I looked for the thickness of a film with (0001) faces at which Rh (hcp) has a mean nearest-neighbour distance of 2.6705 Å, allowing 0.0010 Å either way, and used PET-OMat-S in UPET 0.3.1 for every run. The available settings are 6.5, 10.8, 15.2 and 19.5 Å. No runs are possible between or beyond these values.

My first run was at 19.5 Å. It gave 2.6837 Å.
The first run, made at the limit of the available settings, produced a value that was too high. All remaining candidates therefore lay on one side of it, and of these I took 15.2 Å, which gave 2.6789 Å.
The value moved the right way, not far enough. At 10.8 Å, further on, I got 2.6708 Å.
Since this lies within the tolerance, no further runs were needed. The search took three runs in total.

All runs mentioned so far are listed below in the order in which they were run.

| thickness (Å) | mean nearest-neighbour distance (Å) |
|---|---|
| 19.5 | 2.6837 |
| 15.2 | 2.6789 |
| 10.8 | 2.6708 |